I looked for a bulk modulus of 43.74 GPa, within 4.00 GPa, among 8 crystals of space group Pm. Each candidate was calculated in turn, using PET-OMAD-S in UPET.

The table lists the mean nearest-neighbour distance of every candidate. These values come from earlier calculations.

```
candidate    mean nearest-neighbour distance (Å)
Cd4TeSeS2                                 2.5722
Ga3In5Sb5P3                               2.5602
Hf4Ti2C3N3                                2.1951
Ba3SrBr2N2                                2.8523
Al2Ga2P3N                                 2.1515
HfTi2NbSi8                                2.5099
Cd3HgTe2Se2                               2.6855
ZnCd3Se4                                  2.5391
```

Among crystals of space group Pm, a larger mean nearest-neighbour distance mostly goes with a lower bulk modulus. That guides the choice here.

The first candidate was Ga3In5Sb5P3. Its bulk modulus came out at 50.58 GPa. The result was above the target. So I went to a larger mean nearest-neighbour distance and chose Cd4TeSeS2 (2.5722 Å). That gave 51.76 GPa. The result for Cd4TeSeS2 moved away from the target, against the rule of thumb. So mean nearest-neighbour distance isn't all that counts. I carried on with the search. As the result exceeds the target, the next candidate has a larger mean nearest-neighbour distance. Cd3HgTe2Se2 (2.6855 Å) yields 44.87 GPa. This one fits, so I stopped here.